At which biaxial strain in the (11-20) plane does the maximum zone-centre phonon frequency without LO shift of PtSb (NiAs type) reach 155.5 cm⁻¹, within 2.0 cm⁻¹? You answer this with PBE calculations in VASP 6.6.1. Only the settings -2, -1, 0, +1 and +2 % are available for runs.

The first run, at -2 %, gives 195.7 cm⁻¹. The first value is too high, and the setting behind it already lies at the edge of the range. The remaining candidates all lie on one side, and 0 % comes next. It yields 175.5 cm⁻¹. A linear estimate from the last two runs points to about +2.0 %. You take the closest setting, +2 %, and get 156.3 cm⁻¹. The value is within the tolerance, and the search ends after three runs.